Calculations with LDA (GPAW) were used to establish which share of Pb replaced by Sn brings the band gap of PbI2 (CdI2 type) to 1.653 eV, with a tolerance of 0.020 eV. For every crystal, the structure entering these calculations had first been relaxed with PBE+D3(BJ). At 0, 25, 50, 75 and 100 %, and at no other setting, runs could be performed.

The first run, at 25 %, gives 1.849 eV.

This is above the target, and since a single run does not show which direction to take, a second run follows at 75 %, giving 1.644 eV.

With this value inside the tolerance, the search is complete.